This part looks for a crystal among 10 crystals of four elements whose minimum direct gap is 4.948 eV, with a tolerance of 0.200 eV. Candidates are calculated one after the other with r2SCAN, using GPAW 26.7.0.

The table below lists the formation energy of each candidate, taken from earlier calculations.

| candidate | structure | formation energy (eV/atom) |
|---|---|---|
| BaCdFeH6 | F-43m | −0.1426 |
| SrLi4Se2Br2 | P4/mmm | −1.6856 |
| AlCd2AgTe4 | I-42m | −0.5026 |
| SrAl2B2O7 | R32 | −3.0437 |
| Sr2ZrTiO6 | I4/m | −3.5081 |
| AlIn2As2P | Imm2 | −0.4767 |
| SrTiBi2O6 | R32 | −1.9957 |
| Y2Sc2InN5 | Immm | −1.5966 |
| NaCu2SbS4 | I-42m | −0.5117 |
| TiSiGeO6 | P2 | −2.5755 |

For crystals of four elements, previous calculations suggest that a higher formation energy usually goes together with a smaller value of the minimum direct gap. The search made use of this trend.

The first calculation is for SrLi4Se2Br2 and gives 3.132 eV. This is too low, so the next candidate has a lower formation energy: SrAl2B2O7, with −3.0437 eV/atom. It gives 5.304 eV. The last two results give a straight line. The target lies at a formation energy of about −2.8211 eV/atom. Of the candidates left, TiSiGeO6 is closest (−2.5755 eV/atom). It gives 4.848 eV. After three runs, TiSiGeO6 is found to meet the target, with 4.848 eV.